# Worked example: the pressure at which SrMgH4 (Cmc2_1) reaches a given lattice parameter a

Worked exercise: using PBE in SIESTA, determine the pressure for which the lattice parameter a of SrMgH4 (Cmc2_1) equals 3.995 Å to within 0.004 Å. It should be borne in mind that the computations are limited to 0, 2, 4 and 6 GPa.

At 6 GPa the calculation gives 3.923 Å.
It is known that pressure usually shortens the lattice parameters. With the present result too low, that points us towards 2 GPa, and the calculation there gives 3.968 Å.
A straight line through the last two runs reaches the target at about -0.4 GPa. The nearest available setting is 0 GPa, which gives 3.997 Å.
That result is close enough to the target of 3.995 Å, and the search ends after three runs.

Below, the runs just described are set out in the order in which they were carried out.

<table>
<tr><th>pressure (GPa)</th><th>a (Å)</th></tr>
<tr><td>6</td><td>3.923</td></tr>
<tr><td>2</td><td>3.968</td></tr>
<tr><td>0</td><td>3.997</td></tr>
</table>